## The biaxial strain in the (0001) plane required for a chosen minimum direct gap in In6WO12 (R-3)

Our task is to locate the biaxial strain in the (0001) plane that brings the minimum direct gap of In6WO12 (R-3) to 3.707 eV, within 0.006 eV, by means of HSE06@PBE calculations in GPAW. The geometries were not optimized anew: they had been relaxed beforehand with PBEsol. Runs may be carried out at -1.5, -0.75, 0, +0.75 and +1.5 %, and at no other settings.

Starting at 0 %, we obtain 3.736 eV. This value is too high. One run alone cannot show which way to go, so we next calculate at -1.5 %, with the result 3.795 eV. A straight line through the last two runs reaches the target at about +0.74 %. The nearest available setting is +0.75 %, which gives 3.703 eV. This lies within the tolerance of the target, and the search ends here after three runs.